**The band gap of crystals of three elements compared with a target value**

The task is to find, among 16 crystals of three elements, one with a band gap of 3.02 eV, to within 0.10 eV. Each candidate is calculated separately with SCAN in GPAW 26.7.0. Before these calculations, the structures had been relaxed with another method, PBE.

For all candidates the mean atomic mass is known beforehand. The table below gives it.

| candidate | structure | mean atomic mass (u) |
|---|---|---|
| ZrPtGe2 | Pmn2_1 | 107.9 |
| YTaO4 | Cmmm | 55.6 |
| NiCu4Ag | Cm | 70.1 |
| ZnIn2S4 | spinel | 60.5 |
| Sc2GaN3 | P-3m1 | 33.6 |
| GePb3C2 | I-4m2 | 119.7 |
| AlCoCu | P3m1 | 49.8 |
| CdZnS2 | P-4m2 | 60.5 |
| GaInAs2 | R3m | 83.6 |
| Li2ZrO3 | C2/c | 25.5 |
| AlCoAg | P3m1 | 64.6 |
| LuTaO4 | P-4m2 | 70.0 |
| CdPbAs2 | P-4m2 | 117.4 |
| Zn2SeS | P-4m2 | 60.4 |
| MgZnO2 | R-3m | 30.4 |
| Cs3ScI6 | Fm-3m | 120.5 |

For crystals of three elements, previous results suggest a simple guide: where the mean atomic mass is higher, the band gap is mostly smaller. The candidates are picked with this in mind. For ZrPtGe2, the first candidate, the calculated band gap is 0.00 eV. The result falls short, and the next choice is Sc2GaN3, whose mean atomic mass of 33.6 u is lower. It yields 1.25 eV. The value is too low. A lower mean atomic mass should help, so Li2ZrO3 (25.5 u) is next. Its result is 4.47 eV. The last two points, on a straight line, reach the target at a mean atomic mass near 29.1 u. The nearest candidate still untried is MgZnO2 (30.4 u), which gives 3.05 eV. This crystal meets the target of 3.02 eV, and the search stops after four runs.